Runs with PET-OMat-S in UPET 0.3.1 were used to locate the biaxial strain in the (0001) plane at which the density of Na2Be3S4 (P-6m2) equals 1.745 g/cm³ to within 0.005 g/cm³. The set of possible settings is fixed: -1.2, 0, +1.2 and +2.4 %.

I started at −1.2 %, which gives 1.854 g/cm³. So far the value is too high. The next setting follows from the fact that stretching a crystal usually lowers its density, which points to 0 %. Its result is 1.819 g/cm³.

The straight line through the two most recent points crosses the target at about +2.5 %. Running at +2.4 %, the nearest option, gives 1.746 g/cm³. The value is acceptably close to 1.745 g/cm³, so no further runs are needed.

The runs from the description above, listed in the order they were done:

| strain (%) | density (g/cm³) |
|---|---|
| −1.2 | 1.854 |
| 0 | 1.819 |
| 2.4 | 1.746 |